The volume per atom of La2ScAlO6 (P4/mmm) is to be brought to 12.16 Å³, within 0.02 Å³. The required pressure is found by runs with PBE, done in CP2K. Available settings: 0, 1.5, 3 and 4.5 GPa. No other settings can be run.

At 0 GPa, a first value of 12.36 Å³ is obtained. The present value is too high. The side to search is set by a known relation: pressure lowers the volume per atom. Accordingly 3 GPa is used. It yields 12.15 Å³. The target of 12.16 Å³ is therefore reached within the tolerance. The search stops here. The exact target, 12.16 Å³, is expected at about 2.86 GPa by interpolation between the runs.